Using PBE in VASP 6.6.1, we look for the pressure at which InAgSi2O6 (I-42m) has a band gap of 0.254 eV, give or take 0.005 eV. In this workflow the setting can take the values 0, 4, 8 and 12 GPa and nothing in between.

We start at 0 GPa and obtain 0.181 eV.

Since the first run already sat at one end of the range and fell short, the search can only continue in one direction. The next run uses 4 GPa and returns 0.217 eV.

A linear estimate based on the last two runs points to about 8.1 GPa. At 8 GPa, the closest setting available, we obtain 0.252 eV.

This meets the target within the tolerance, and the search is complete after three runs.